We searched 9 crystals of space group P2_1 for a crystal whose band gap equals 3.13 eV to within 0.10 eV, calculating one candidate at a time with PW91 in GPAW. These calculations were performed on structures previously relaxed with PBEsol.

For all candidates, the mean atomic mass had been determined previously. The values are listed below.

```
candidate	mean atomic mass (u)
HfWO4	71.1
Mg2SiGeN4	25.7
Al2CoNi	42.9
YNbO4	41.0
SnSiO4	35.1
Li2H2SeO5	17.5
YTaO4	55.6
CoPdSi2	55.4
CoIrSi2	76.8
```

Among crystals of space group P2_1, earlier results showed that the band gap was mostly smaller where the mean atomic mass was higher, and candidates were chosen accordingly.

The first candidate was Li2H2SeO5, for which the band gap came out as 4.28 eV. The result was too high, so a crystal with a higher mean atomic mass was chosen next: Mg2SiGeN4, with a mean atomic mass of 25.7 u. It gave 3.52 eV. From the last two results, a straight line indicated a mean atomic mass of about 29.9 u. Of the crystals not yet calculated, SnSiO4 (35.1 u) was closest and gave 3.18 eV. This matched the target of 3.13 eV within the tolerance, so this crystal was the one being looked for.